Which of 13 crystals that contain oxygen has an effective electron mass of 0.80 mₑ, within 0.03 mₑ? The effective electron mass is calculated with optB88-vdW in CP2K, one candidate at a time.

The table lists the band gap for each candidate, taken from earlier calculations.

| candidate | structure | band gap (eV) |
|---|---|---|
| Ba3Zr2O7 | I4/mmm | 3.12 |
| K3NaTe2O8 | P-3m1 | 2.34 |
| HfO2 | P2_1/c | 4.13 |
| CdSnO2 | P4/nmm | 1.05 |
| ZrO2 | P4_2/nmc | 3.98 |
| GeO2 | Fd-3m | 2.50 |
| ZnHgSn2O6 | R3 | 0.54 |
| ZrO2 | I4_1/amd | 3.90 |
| GeSn3O8 | P2/m | 0.42 |
| Ba2SnO4 | I4/mmm | 2.27 |
| SrSnO2 | P4mm | 1.33 |
| SnSiO4 | Cc | 3.12 |
| BaSrTi2O6 | Fm-3m | 1.73 |

For crystals that contain oxygen, earlier results show band gap and effective electron mass mostly rising together. A larger band gap therefore points to a larger effective electron mass.

1. First calculated is ZnHgSn2O6: 0.12 mₑ.
2. Too low, so the search moves to a larger band gap and takes Ba3Zr2O7 (3.12 eV), which yields 0.52 mₑ.
3. This is too low, so the next candidate has a larger band gap: HfO2, at 4.13 eV. It gives 1.31 mₑ.
4. This is too high, so the next candidate has a smaller band gap: ZrO2 (I4_1/amd), at 3.90 eV. It gives 0.63 mₑ.
5. A straight line through the last two results puts the target at a band gap of about 3.96 eV. Of the remaining candidates, ZrO2 (P4_2/nmc) comes nearest, at 3.98 eV, and gives 0.82 mₑ.

The search ends here. This crystal meets the target of 0.80 mₑ.